The aim is to find the strain along [0001] under uniaxial stress at which Ga3In3As2N4 (P3m1) has a volume per atom of 17.007 Å³, within 0.006 Å³. Method: PET-MAD-S 1.6 in UPET. The available settings are 0, +0.75, +1.5 and +2.25 %, and no others can be run.

At 0 % the result is 16.887 Å³. So far the result is too low. Because stretching a crystal usually gives it more volume, the search moves to +1.5 %, which gives 16.968 Å³. A linear estimate from the last two runs puts the target near +2.22 %. The closest setting, +2.25 %, gives 17.009 Å³. This is within the tolerance of the target, so the search ends.